A screen of crystals that contain cobalt for a chosen mean nearest-neighbour distance

Which of 13 crystals that contain cobalt has a mean nearest-neighbour distance of 1.9680 Å, within 0.0200 Å? The mean nearest-neighbour distance is calculated for one candidate at a time with PBE in GPAW. The mean atomic mass of each candidate is already known and is listed below.

| candidate | structure | mean atomic mass (u) |
|---|---|---|
| CaZrCo10 | P6/mmm | 60.1 |
| CoRuH3 | Cmcm | 32.6 |
| InCo2Ni | I4/mmm | 72.8 |
| Mn2CoCuSb2 | R3m | 79.3 |
| Mn4CoP | P4/mcc | 51.6 |
| AlCoCuRu | F-43m | 62.6 |
| AlCo2Ni | Pmmm | 50.9 |
| FeCo2NiB4 | Pm | 34.5 |
| MnCo2Ge | Heusler | 61.4 |
| HfAl3Co4 | Im-3m | 61.9 |
| FeCoW4B4 | C2/m | 89.3 |
| CoNi2Si6 | Immm | 38.3 |
| InCo2Cu | P3m1 | 74.1 |

Earlier results for crystals that contain cobalt show that those with a higher mean atomic mass mostly have a larger mean nearest-neighbour distance. The next candidate is chosen with this in mind. The first candidate is MnCo2Ge, with a calculated mean nearest-neighbour distance of 2.4863 Å. The result is above the target. The search therefore moves to a crystal with a lower mean atomic mass, FeCo2NiB4 (34.5 u), which gives 1.9604 Å. This value matches 1.9680 Å within the tolerance, so this crystal is the one that was looked for.